This search concerns GeO2 (Pbcn) and its density. The target is 6.403 g/cm³, with a tolerance of 0.010 g/cm³. The setting to vary is the biaxial strain in the (001) plane, and the runs use r2SCAN in the unnamed plane-wave code. Runs can be carried out at -1.5, -0.75, 0, +0.75 and +1.5 % and at no other settings.

A first calculation at 0 % yields 6.346 g/cm³.

The last value was too low. It is known that stretching a crystal usually lowers its density. We therefore try −0.75 %. With this setting the result is 6.408 g/cm³.

This is within the tolerance of the target. The search stops here.